Calculations with r2SCAN in VASP 6.6.1 were used to find at which biaxial strain in the (0001) plane the density of In4Sb2PN (R3m) came to 5.43 g/cm³, within 0.02 g/cm³. Only the settings -3, -1.5, 0, +1.5 and +3 % were open to calculation.

Starting at 0 %, the calculation returned 5.65 g/cm³. The value so far was too high. Since stretching a crystal usually lowers its density, the next run used +3 %, which gave 5.42 g/cm³.

This lay within the tolerance, and no further settings were tried. By interpolation between the runs, a result of exactly 5.43 g/cm³ would correspond to about +2.87 %.